Which of 12 crystals of space group R-3m has a maximum zone-centre phonon frequency without LO shift of 161.76 cm⁻¹, within 20.00 cm⁻¹? The maximum zone-centre phonon frequency without LO shift is calculated for one candidate at a time, with SevenNet-0 in SevenNet.

The table below gives the known mean atomic mass of each candidate.

```
candidate  mean atomic mass (u)
Rb4AsF                    72.63
ScAuF4                    52.99
MgPtO2                    62.85
VMoN2                     43.73
Zr2SeN                    68.86
SiC                       20.05
FeRu                      78.46
Mg6ZnSe7                  54.57
Nb7Cu6                    79.36
Ge2SeS                    64.07
BaPbS2                   102.16
Pb2TeO                   139.50
```

Earlier results for crystals of space group R-3m help here. In these, the maximum zone-centre phonon frequency without LO shift is mostly lower when the mean atomic mass is higher.

Mg6ZnSe7 is calculated first. Its maximum zone-centre phonon frequency without LO shift is 294.74 cm⁻¹.

Above the target. The next candidate, Rb4AsF, has a higher mean atomic mass of 72.63 u. It gives 285.52 cm⁻¹.

The value is too high. A higher mean atomic mass should help, so we try Nb7Cu6 (79.36 u). It gives 272.42 cm⁻¹.

Too high. Next is BaPbS2, whose mean atomic mass is higher (102.16 u). The result is 229.74 cm⁻¹.

The last two results give a straight line. The target lies at a mean atomic mass of about 138.48 u. Of the candidates left, Pb2TeO is closest (139.50 u). It gives 172.53 cm⁻¹.

So this is the crystal we wanted. It meets 161.76 cm⁻¹.